Finding the isotropic strain at which SiO2 (rutile) reached the shortest interatomic distance we wanted

We used the unnamed code with PBEsol to work out which isotropic strain gave SiO2 (rutile) a shortest interatomic distance of 1.748 Å, allowing 0.002 Å either way. Only the settings -3, -2.4, -1.8, -1.2, -0.6 and 0 % are admissible for the calculations.

We opened with a run at 0 %. It returned 1.766 Å.

At this point the value was too high. We knew that stretching the lattice lengthens the bonds, so we moved to −1.2 %, which gave 1.749 Å.

That fell inside the tolerance, and we were done after two runs.